This entry searches for the strain along [010] under uniaxial stress at which Ni3PdRu4Si4 (Pm) has a uniaxial stress of -1.5 GPa, within 0.3 GPa. All runs use r2SCAN in VASP. Runs are available only at -1, -0.5, +0.5 and +1 %.

At +0.5 %, the first run gives 1.2 GPa. So far the value is too high. The search moves to -1 % because more stretching needs more tensile stress. Result: -2.6 GPa. A straight line through the last two runs reaches the target at about -0.57 %. The nearest setting available is -0.5 %. It gives -1.3 GPa. That is close enough to -1.5 GPa. Search done after three runs.